### Selecting by minimum direct gap among crystals that contain gallium

The task is to identify, from 12 crystals that contain gallium, a crystal whose minimum direct gap equals 1.9 eV within 0.1 eV. I proceed candidate by candidate, calculating the minimum direct gap with PBE in SIESTA 5.4.2. From earlier calculations, the mean nearest-neighbour distance of each candidate is already known. I list these values in the following table.

```json
[
  {"candidate": "ScAl2GaN4", "structure": "Cm", "mean nearest-neighbour distance (Å)": 1.9399},
  {"candidate": "AlGa5In2N8", "structure": "Cm", "mean nearest-neighbour distance (Å)": 1.9795},
  {"candidate": "AlGaCu2O4", "structure": "P-3m1", "mean nearest-neighbour distance (Å)": 1.9046},
  {"candidate": "SrGaSnH", "structure": "P3m1", "mean nearest-neighbour distance (Å)": 2.2155},
  {"candidate": "Al6GaAs7", "structure": "I-4m2", "mean nearest-neighbour distance (Å)": 2.4907},
  {"candidate": "HfGaN2F", "structure": "P-6m2", "mean nearest-neighbour distance (Å)": 1.9967},
  {"candidate": "YGa2InO6", "structure": "P-3m1", "mean nearest-neighbour distance (Å)": 2.0267},
  {"candidate": "GaInN2", "structure": "R-3m", "mean nearest-neighbour distance (Å)": 2.2282},
  {"candidate": "Ga4SbP3", "structure": "Cm", "mean nearest-neighbour distance (Å)": 2.4265},
  {"candidate": "GaIn3P4", "structure": "Amm2", "mean nearest-neighbour distance (Å)": 2.5012},
  {"candidate": "AlGaIn2O6", "structure": "P-6m2", "mean nearest-neighbour distance (Å)": 1.9933},
  {"candidate": "AlGa4As4P", "structure": "R3m", "mean nearest-neighbour distance (Å)": 2.4655}
]
```

To choose among the candidates, I rely on a trend seen in earlier results for crystals that contain gallium: where the mean nearest-neighbour distance is larger, the minimum direct gap is mostly smaller.

The search starts with AlGa4As4P. Its minimum direct gap is 0.5 eV.

The result is below the target. Moving to a smaller mean nearest-neighbour distance, I took YGa2InO6, at 2.0267 Å, which gives 1.8 eV.

The search is over: this is the crystal that meets the target of 1.9 eV.